Band gap across crystals that contain gallium and choice of a crystal with the wanted value

Using CP2K with revPBE+D3(BJ), the band gap was computed candidate by candidate to find which of 13 crystals that contain gallium comes to 4.8 eV within 0.1 eV.

For reference, the table below lists the mean nearest-neighbour distance of all candidates, taken from earlier calculations.

```
candidate            mean nearest-neighbour distance (Å)
Ga2AsP (Cm)                                        2.379
GaIn2Cu3Se6 (P-4m2)                                2.436
AlGa6P7 (R3m)                                      2.343
LiGaSe2 (P-4m2)                                    2.431
GaInN2 (R3m)                                       2.006
Ga2O3 (R-3c)                                       1.947
Ga4InAs5 (I-4m2)                                   2.472
GaN (wurtzite)                                     1.956
Ga4InAs3P2 (R3m)                                   2.411
GaF3 (R-3c)                                        1.930
GaCuS2 (I-42d)                                     2.275
AlGa3In2P6 (Cm)                                    2.373
Al3GaP4 (P-43m)                                    2.341
```

Since, for crystals that contain gallium, a larger mean nearest-neighbour distance has mostly been found together with a smaller band gap, this trend served as a guide for the choice.

1. Calculation starts with Ga2O3, which gives 2.5 eV.
2. Below target. Next is GaF3, chosen for its smaller mean nearest-neighbour distance (1.930 Å), with the result 4.8 eV.

This matches 4.8 eV within the tolerance, and the search ends with this crystal.